In this example we search among 10 crystals that contain carbon. The goal is an elastic constant C44 of 167.12 GPa, within 4.00 GPa. We run PET-MAD-S 1.6 calculations in UPET 0.3.1, one candidate after another.

The next table shows one known value per candidate. It is the formation energy, taken from earlier calculations.

```
candidate,formation energy (eV/atom)
TiTa3C3 (R3m),-0.80
Zr7C3N4 (R-3m),-1.63
NbVCN (P3m1),-0.89
Si4SnPbC4 (P3m1),0.28
SiSnC3 (R3m),0.73
Si6GeC3 (R3m),0.29
Si2Ge3Sn2C (R3m),0.26
MgTi4InC2 (P-6m2),-0.71
TaSiC2 (R-3m),0.15
HfTiC2 (P6_3mc),-0.56
```

The formation energy is a good guide here. For crystals that contain carbon, earlier results show that a higher formation energy mostly means a lower elastic constant C44. We choose candidates with this in mind.

We start with HfTiC2. The calculation gives 94.97 GPa.

The result is below what we want. We turn to Zr7C3N4, which has a lower formation energy of -1.63 eV/atom. Its calculation gives 167.07 GPa.

This crystal is the one we wanted. The search ends after two runs.